Which of 8 films with (001) faces that contain oxygen has an electron affinity of 2.2 eV, within 0.1 eV? We calculate the electron affinity for one candidate at a time, with WC in Quantum ESPRESSO 7.5. The geometries are those relaxed with PBEsol, not with the method used for the values.

For each candidate, earlier calculations provide the band gap. We list these values below.

| candidate | crystal structure | film | band gap (eV) |
|---|---|---|---|
| TiO2(001) | I4_1/amd | 12.0 Å | 1.4 |
| ZrO2(001) | P2_1/c | 10.4 Å | 3.6 |
| GeO2(001) | – | 7 Å, Ge at the surface | 0.6 |
| YNbO4(001) | P2/c | 10.5 Å | 3.5 |
| ZrTiO4(001) | P2/c | 10.2 Å | 2.3 |
| HfO2(001) | rutile | 6.4 Å | 4.2 |
| Ba2PbO4(001) | I4/mmm | 19.9 Å | 1.3 |
| MgWO4(001) | P2/c | 9.9 Å | 3.2 |

We draw on earlier results for films with (001) faces that contain oxygen. In these, a larger band gap mostly means a smaller electron affinity. That steers the choice.

Ba2PbO4(001) goes first. It gives 2.7 eV.

Too high. TiO2(001) has a larger band gap, 1.4 eV. Its result is 4.8 eV.

Against expectation, TiO2(001) takes us further from the target. Other factors besides the band gap matter. We keep searching. We need a lower value, so we move to a larger band gap. HfO2(001) has 4.2 eV and gives 2.2 eV.

This crystal meets the target. No further calculation is needed.